Among 11 crystals of three elements, the one with a minimum direct gap of 1.6 eV, within 0.1 eV, is sought. The minimum direct gap is calculated with PBE in FLEUR for one candidate at a time. Prior to these calculations, all structures were relaxed with r2SCAN.

Known values of the mean atomic mass for the candidates are collected in the table below.

| candidate | structure | mean atomic mass (u) |
|---|---|---|
| BaTiO3 | cubic perovskite | 47 |
| GaAlP2 | P-4m2 | 40 |
| Ru4Si3Ge | R3 | 70 |
| RbAgSe | half-Heusler | 91 |
| CdPbSe2 | P-4m2 | 119 |
| Al3SbAs2 | I-4m2 | 59 |
| CaTiO3 | cubic perovskite | 27 |
| Ce3ZrO8 | P4/mmm | 53 |
| PbTiO3 | cubic perovskite | 61 |
| Li2AgSb | F-43m | 61 |
| RbLiH2 | P4/mmm | 24 |

For crystals of three elements, it is known from earlier results that a higher mean atomic mass is mostly accompanied by a smaller minimum direct gap. This trend is used to select the next candidate.

1. The calculation of Ru4Si3Ge is carried out first and gives 0.3 eV.
2. This result is below the target, so a crystal with a lower mean atomic mass is taken next: RbLiH2, whose mean atomic mass is 24 u. It gives 2.0 eV.
3. A linear estimate from the last two results places the target near a mean atomic mass of 35 u. The closest remaining candidate is GaAlP2, at 40 u, which yields 1.7 eV.

This crystal is therefore accepted as the one looked for, and the search is concluded.